The target is an electron affinity of 6.31 eV for InF3 (R-3c), with a tolerance of 0.03 eV. The setting to be varied is the thickness of a film with (11-20) faces. All runs use r2SCAN+D4 in the unnamed plane-wave code. Before these calculations, all structures were relaxed with PBEsol. Runs are possible at 5.4, 8.1, 10.8 and 13.5 Å, and at no other setting.

A first calculation at 5.4 Å yields 5.87 eV. The value from the first run is too low. That run used the outermost setting, so nothing lies further in that direction. We therefore turn to 10.8 Å, and obtain 6.33 eV. This lies within the tolerance of the target, so the search ends.